The task is to find, among 11 crystals of space group P2_1/c, one with an effective hole mass of 0.558 mₑ, to within 0.100 mₑ. Each candidate is calculated separately with PBEsol in GPAW 26.7.0. The following table collects the minimum direct gap of the candidates from earlier calculations.

\begin{tabular}{lr}
\hline
candidate & minimum direct gap (eV) \\
\hline
Pb2O3 & 1.212 \\
ScTaO4 & 2.612 \\
ZrS2 & 0.844 \\
LaCuS2 & 1.194 \\
YNbO4 & 2.173 \\
CO2 & 6.218 \\
Au2BiS3 & 0.721 \\
YTaO4 & 2.727 \\
LuScAl2S6 & 0.995 \\
K5SnAs3 & 0.594 \\
CaMgO4 & 3.569 \\
\hline
\end{tabular}

Within crystals of space group P2_1/c, the effective hole mass has mostly been larger where the minimum direct gap is larger, according to earlier results. This rule, limited to crystals of space group P2_1/c, steers the choice of candidates. The first candidate is ZrS2, with an effective hole mass of 0.430 mₑ. Because this is too low, we try LuScAl2S6, which has a larger minimum direct gap (0.995 eV), and obtain 0.560 mₑ. This is close enough to 0.558 mₑ, so this crystal is the answer to the search.